**The biaxial strain in the (100) plane needed for a chosen strain normal to the plane in Mg2PN3 (Cmc2_1)**

Target: a strain normal to the plane of 1.218 % for Mg2PN3 (Cmc2_1), with a tolerance of 0.200 %. We vary the biaxial strain in the (100) plane and calculate each case with HSE06 in VASP 6.6.1. The settings we can actually compute are -2.4, -1.2, +1.2 and +2.4 %, and no others.

Run one, at +1.2 %: -0.766 %. The current value is too low, and a crystal that is stretched in a plane usually gets thinner across it. So the next run uses -2.4 %. The result is 1.786 %. A straight line through the last two runs reaches the target at about -1.6 %. The nearest available setting is -1.2 %, and it gives 0.852 %. Between -2.4 % and -1.2 %, which are neighbours, the result passes through 1.218 %. Still, neither run is within the tolerance. We report -1.2 % as the closest, at 0.852 %. A straight line between the two points gives about -1.7 % for the target.

For reference, the table collects all runs from above in the order they were carried out.

```
strain (%)  normal strain (%)
1.2                    -0.766
-2.4                    1.786
-1.2                    0.852
```